The task: find, among 10 crystals that contain bismuth, a crystal whose band gap comes within 0.10 eV of 2.58 eV. SIESTA computes one candidate after the other with PBEsol. A prior relaxation with PBE fixes the crystal structures used here. The mean atomic mass of every candidate is already known, as the table below lists.

```
candidate                  mean atomic mass (u)
AlBiO3 (cubic perovskite)                  56.8
KBiO2 (R-3m)                               70.0
V3Bi3N8 (Pm)                               63.7
BaMnPbBi (Imm2)                           152.1
NaHf2BiO6 (P4mm)                           68.5
NaZr2BiO6 (P4mm)                           51.0
GaPd3BiS2 (R-3m)                           94.6
Ba2AgAuBi2 (P-6m2)                        166.2
Mg6BiSbAs2 (C2)                            62.6
Sr2Bi2BrClO4 (Amm2)                        77.3
```

In earlier results for crystals that contain bismuth, candidates whose mean atomic mass is higher mostly have a band gap that is smaller. This guides which one the search tries. We begin with BaMnPbBi, which gives 0.00 eV. The result falls short. The next candidate, NaHf2BiO6, has a lower mean atomic mass of 68.5 u and yields 2.59 eV. That matches the target of 2.58 eV, and the search ends after two runs.